Which of these 14 crystals that contain vanadium has an elastic constant C33 of 213 GPa, to within 10 GPa? To find out, we calculate the elastic constant C33 for one candidate at a time, using PET-MAD-S 1.6 in UPET. The table below lists the formation energy of each candidate, known from earlier calculations.

| candidate | structure | formation energy (eV/atom) |
|---|---|---|
| VAlGe2 | R3m | 0.4453 |
| TaV2CN2 | P3m1 | -1.0143 |
| Ta5VC6 | P-3m1 | -0.7030 |
| V3WAs4 | P-3m1 | -0.3776 |
| V2C | CdI2 type | -0.5974 |
| VMoC2 | R-3m | -0.2397 |
| ZrVRu | P-62m | -0.1668 |
| TiV2H4 | I4_1/a | -0.2660 |
| ScV2IN2 | P-6m2 | -0.8581 |
| Zr2HfV2N5 | R-3m | -1.6240 |
| VAlN | P4/nmm | -0.7003 |
| MgV3Cu3Pd | P4mm | 0.0760 |
| ScVN2 | R-3m | -1.7164 |
| VZn6Mo | P4/mmm | -0.1006 |

Among crystals that contain vanadium, a higher formation energy mostly goes together with a lower elastic constant C33, as earlier results show. This gives us a useful hint for choosing the next candidate.

The first candidate is ScV2IN2. Its elastic constant C33 comes out as 366 GPa. To bring the value down, a crystal with a higher formation energy is needed. V3WAs4, with a formation energy of -0.3776 eV/atom, gives 332 GPa. Since the value exceeds the target, the next candidate should have a higher formation energy. The calculation for MgV3Cu3Pd, whose formation energy is 0.0760 eV/atom, gives 146 GPa. A linear estimate from the last two results suggests a formation energy of about -0.0874 eV/atom. Among the crystals still left, VZn6Mo is nearest, at -0.1006 eV/atom. Its result is 200 GPa. Joining the last two results with a straight line points to a formation energy near -0.1431 eV/atom. We choose ZrVRu, whose formation energy of -0.1668 eV/atom is closest, and get 140 GPa. With ZrVRu, the value went the wrong way, even though the rule of thumb suggested otherwise. This shows that the formation energy alone does not decide the result. The search goes on. Since the value is too low, a crystal with a lower formation energy is chosen next. This is TiV2H4, with -0.2660 eV/atom, and it gives 208 GPa. We can stop here: this crystal meets the target of 213 GPa.